## The lattice parameter a of ZrTiO4 (R-3m) as a function of pressure, with a search for a target value

At which pressure does the lattice parameter a of ZrTiO4 (R-3m) reach 3.516 Å, within 0.004 Å? I answer this with PET-OMat-S calculations in UPET. I can give results for 0, 5, 10 and 20 GPa only, since these are the settings at which runs are possible.

My first run is at 0 GPa and yields 3.561 Å. The last result was too high. Since pressure usually shortens the lattice parameters, the target lies toward 5 GPa, and that run gave 3.538 Å. A straight line through the last two runs reaches the target at about 9.8 GPa. The nearest available setting is 10 GPa, which gives 3.517 Å. That is close enough to the target of 3.516 Å, and the search ends here.